The question here is at which biaxial strain in the (0001) plane the minimum optical phonon frequency of MgZnO2 (R3m) reaches 116.31 cm⁻¹, within 0.60 cm⁻¹. We answer it with rigid-ion Morse calculations in LAMMPS. Runs can be done at -0.75, 0, +0.75 and +1.5 %, but not at any setting in between or beyond.

We start at 0 % and get 112.02 cm⁻¹. Since the result is too low and the direction is not yet known, we make a second run at +1.5 %. The result is 119.77 cm⁻¹. A linear estimate from the last two runs points to about +0.83 %. We use +0.75 %, the nearest setting we can run, and obtain 116.06 cm⁻¹. This result is close enough, so no further runs are needed.